Question: which of 11 crystals that contain aluminium has a minimum optical phonon frequency of 55 cm⁻¹, within 4 cm⁻¹? Minimum optical phonon frequency was calculated one candidate at a time with PET-OMat-S in UPET 0.3.1. The bulk modulus of each candidate is known from earlier calculations:

```
candidate   structure  bulk modulus (GPa)
Al2CoNi       Heusler              160.87
Al3GaIn2N6       P3m1              156.89
Al8SbAs7           Pm               65.54
Li3Al2Pd3        Pmm2               90.75
Al5Cu4Pt         C2/m              119.06
Zr3Al2W3C4      P-3m1              180.17
Sc5AlInN7          Cm              190.26
AlInAg2Te4        I-4               38.79
MgZr4AlC2       P-6m2               95.99
AlGa3InAs5        R3m               57.70
Li2AlGaTe4         Pc               27.35
```

Previous results for crystals that contain aluminium say that a higher bulk modulus mostly means a higher minimum optical phonon frequency, at least within this group. The search relies on that. Al3GaIn2N6 first: 60 cm⁻¹. Too high. Moving to a lower bulk modulus, I ran Al5Cu4Pt (bulk modulus 119.06 GPa) and got 89 cm⁻¹. Al5Cu4Pt goes the wrong way relative to the trend. Bulk modulus alone does not decide the outcome. Since the value is too high, a lower bulk modulus is needed. Li3Al2Pd3, with 90.75 GPa, gives 83 cm⁻¹. Since the value is too high, a lower bulk modulus is needed. AlGa3InAs5, with 57.70 GPa, gives 36 cm⁻¹. From a straight-line estimate the target should lie at a bulk modulus of about 71.06 GPa. Next is Al8SbAs7 (65.54 GPa), giving 57 cm⁻¹. This crystal meets the target within the tolerance. Total: five runs.